We run VASP 6.6.1 with r2SCAN at several values of the pressure until the change in volume per atom of ZrNbRu2Si2 (Pm) lies within 0.100 % of -0.873 %. The setup permits runs at 2, 4, 6 and 8 GPa. No intermediate or further settings enter the calculation.

We start at 6 GPa and obtain -2.521 %. The result falls short of the target. We test 2 GPa to learn which way the value moves and get -0.881 %. The result meets the target of -0.873 % within the tolerance, so the search stops here.